The aim here is to find which of 12 crystals that contain tin has a volume per atom of 14.97 Å³ within 0.70 Å³, calculating the volume per atom with PBE in VASP for one candidate at a time.

The following table gives the known mean atomic mass of each candidate.

```
candidate	mean atomic mass (u)
GeSn2O2 (I4/mmm)	68.41
SnTeS4 (P2/m)	62.43
Sn2Pb (P6/mmm)	148.21
LiMg2Sn2 (P-3m1)	58.59
GaSn4 (Im-3m)	108.91
Sn3Bi2O3 (P-3m1)	102.76
Au3PtSn (Pm-3m)	180.94
SiSn2 (P3m1)	88.50
SrHfSn3 (R-3m)	124.45
Si3Sn4 (C2)	79.87
Sn2TeO3 (P6/mmm)	68.84
Sn3C5 (P6/mmm)	52.02
```

Since earlier results for crystals that contain tin mostly pair a higher mean atomic mass with a larger volume per atom, candidates were chosen with this in mind.

The search begins with GaSn4, which gives a volume per atom of 29.23 Å³. To bring the value down, the search moves to a lower mean atomic mass and takes Sn3C5 (52.02 u), which gives 14.81 Å³. That matches 14.97 Å³ within the tolerance, so this crystal is the one being looked for.